At what biaxial strain in the (0001) plane does ZnSnO3 (R3c) reach a density of 6.559 g/cm³, within 0.010 g/cm³? To find out, I run calculations with PBE+D3(BJ) in SIESTA. The calculations can be set up at 0, +1, +2 and +3 %, and at no other settings.

I start at 0 %, which gives 6.629 g/cm³. So far the result is too high. It is known that stretching a crystal usually lowers its density. That points to +1 % as the next setting, and it gives 6.561 g/cm³. This lies within the tolerance of the target, so the search ends here.